The target was a band gap of 4.31 eV, within 0.20 eV, and the candidates were 13 crystals that contain scandium. I calculated them one at a time with PW91 in GPAW. Before these runs, the structures had already been relaxed with PBE. The table below gives the known mean atomic mass of each candidate.

| candidate | structure | mean atomic mass (u) |
|---|---|---|
| Y2ScAlN4 | P2/m | 38.22 |
| Sc5AlIn2N8 | P3m1 | 37.09 |
| Lu2ScZn9 | P-3m1 | 81.94 |
| ScRuP | P-62m | 59.00 |
| Sc3GaO6 | R3 | 30.06 |
| Sc5InN6 | P2/m | 35.30 |
| ScGaO3 | C2/m | 32.54 |
| LuScBiSb | R3m | 137.67 |
| Sc2AlGaO6 | R3 | 28.26 |
| KScZr2O6 | P4/mmm | 36.25 |
| ScAlBr5Cl | P1 | 63.36 |
| Sc2GaInSe6 | P-3m1 | 74.83 |
| ScAlBi2 | R-3m | 122.47 |

Among crystals that contain scandium, earlier results showed mean atomic mass and band gap mostly moving in opposite directions: a higher mean atomic mass usually meant a smaller band gap. This guided the choice.

The first candidate was KScZr2O6, and its band gap came out as 1.65 eV. That was too low, so I took a crystal with a lower mean atomic mass next: Sc2AlGaO6, with a mean atomic mass of 28.26 u. It gave 4.50 eV. Since that was close enough to 4.31 eV, this crystal was the one sought.